We searched for the strain along [11-20] under uniaxial stress that brought the uniaxial stress of Si2Ge5C (P3m1) to 2.850 GPa, within 0.400 GPa, using PBEsol calculations in GPAW. Calculations were possible only at -3, -1.5, +1.5 and +3 %, so the search was restricted to these settings.

At +1.5 %, the first calculation gave 1.950 GPa. The next setting followed from physics: more stretching needs more tensile stress. As the value was too low, we ran +3 %, which gave 3.791 GPa. We found no available setting that gave 2.850 GPa within the tolerance. The target fell between the results of the adjacent settings +1.5 % and +3 %, with +1.5 % the closer at 1.950 GPa. A linear estimate put the crossing near +2.2 %.